Among 10 crystals of space group Cmmm that contain fluorine, we seek one whose formation energy equals −2.67 eV/atom within 0.04 eV/atom, evaluating the candidates one after another with PBE in SIESTA. Each candidate's mean atomic mass, already known, appears in the table below.

```
candidate  mean atomic mass (u)
Rb2YTe2F                  89.01
GaCuF4                    34.88
AlCuF4                    27.75
MgPdF4                    34.45
CrCoF4                    31.15
MgCrF4                    25.38
YAg2Te2F                  96.47
Li2YTe2F                  62.83
K2YTe2F                   73.55
Na2YTe2F                  68.18
```

The choice of candidates was guided by earlier results for crystals of space group Cmmm that contain fluorine, in which a higher mean atomic mass mostly came with a higher formation energy.

1. Starting with GaCuF4, the calculated formation energy is −2.04 eV/atom.
2. This is too high, so a crystal with a lower mean atomic mass comes next: MgCrF4, whose mean atomic mass is 25.38 u. It gives −3.05 eV/atom.
3. A linear estimate from the last two results places the target near a mean atomic mass of 28.95 u, so we take AlCuF4, the closest remaining candidate at 27.75 u, which yields −2.60 eV/atom.

After three runs, no untried candidate remains with a mean atomic mass between 25.38 u and 27.75 u, which is the interval where the results and the guiding rule place the wanted crystal. Of the crystals computed, AlCuF4 came closest, with −2.60 eV/atom.